## Setting the band gap of Rb4ZrSe4 (P-43m) by varying the biaxial strain in the (110) plane

We ask at which biaxial strain in the (110) plane the band gap of Rb4ZrSe4 (P-43m) reaches 3.69 eV, within 0.01 eV. We answer this with HSE06@PBE calculations in GPAW. Structural relaxation preceded these calculations and used PBEsol. Calculations are available only at -2, -1, 0, +1 and +2 %.

We start at +1 %. This gives 3.56 eV. This is below the target. We probe a second setting, 0 %, to find the trend. The result is 3.61 eV.

Fitting a straight line to the last two points gives roughly -1.6 %. The nearest setting we can use is -2 %. It returns 3.69 eV. With this result inside the tolerance, the search stops.